Here the search runs over 12 crystals of three elements, seeking a density of 4.53 g/cm³ within 0.40 g/cm³. We compute one candidate at a time, with SevenNet-l3i5 in SevenNet 0.13.0.

For each candidate the mean atomic mass is known in advance, as shown in the following table.

| candidate | mean atomic mass (u) |
|---|---|
| BaBiO3 (C2/m) | 78.9 |
| Fe3Ni3Pt2 (P-4m2) | 91.7 |
| WSiGe (Cmmm) | 94.9 |
| Sc3GaN4 (R-3m) | 32.6 |
| TaCoIr (Imma) | 144.0 |
| HfTa2C3 (C2/m) | 96.1 |
| ZrHf3Se8 (P-42m) | 104.9 |
| ZnCdO2 (R3m) | 52.4 |
| Al2InN3 (I-4m2) | 35.1 |
| AlGa2N3 (I-4m2) | 34.7 |
| LiNbO2 (P-3m1) | 33.0 |
| YIn2N3 (Immm) | 60.1 |

For crystals of three elements, previous results suggest that the density is mostly higher where the mean atomic mass is higher. The choice is guided by this.

We calculate TaCoIr first and obtain 16.67 g/cm³.

The value exceeds the target, so we turn to a crystal with a lower mean atomic mass. For Al2InN3, at 35.1 u, the result is 4.76 g/cm³.

So this crystal is the answer, matching 4.53 g/cm³ closely enough.